The task is to identify which of 11 crystals that contain tin has a mean nearest-neighbour distance within 0.03 Å of 2.03 Å, calculating the mean nearest-neighbour distance with LDA in CP2K for one candidate at a time.

Already available is the mean atomic mass of every candidate, as shown below.

| candidate | structure | mean atomic mass (u) |
|---|---|---|
| Ge7Sn | R3 | 78.4 |
| GeSnSe2 | Pm | 87.3 |
| SnBi2P2I2 | R3m | 121.8 |
| Si3Sn | R3m | 50.7 |
| Si7Sn9 | Cm | 79.1 |
| MgSnO3 | R32 | 38.2 |
| ZnIn2SnO6 | P-6m2 | 51.0 |
| Si7GeSn2 | Imm2 | 50.7 |
| MgGe2SnTe5 | P3m1 | 102.9 |
| SnPb3S4 | Cmmm | 108.6 |
| SnSe | P4/nmm | 98.8 |

The search draws on a trend seen earlier for crystals that contain tin: a higher mean atomic mass mostly comes with a larger mean nearest-neighbour distance.

The first candidate is GeSnSe2, with a mean nearest-neighbour distance of 2.67 Å. The result exceeds the target. Moving to a lower mean atomic mass, we take MgSnO3 (38.2 u), which gives 2.02 Å. This is the crystal the search was looking for.